Tuning the density of PbO2 (rutile) by share of Pb replaced by Ge

At what share of Pb replaced by Ge does PbO2 (rutile) have a density of 6.958 g/cm³, within 0.200 g/cm³? Calculations with PBE in GPAW answer this. Runs exist for 0, 25, 50, 75 and 100 % only.

Starting at 50 % yields 7.802 g/cm³. Since one run cannot show the direction, a second is made at 25 % after this high value. It returns 8.511 g/cm³.

A straight line through the last two runs reaches the target at about 80 %. The nearest available setting is 75 %, which gives 6.987 g/cm³. With that, the result lies within the tolerance, and the search stops after three runs.

Listed in order of execution, the runs are as follows.

<table>
<tr><th>share replaced (%)</th><th>density (g/cm³)</th></tr>
<tr><td>50</td><td>7.802</td></tr>
<tr><td>25</td><td>8.511</td></tr>
<tr><td>75</td><td>6.987</td></tr>
</table>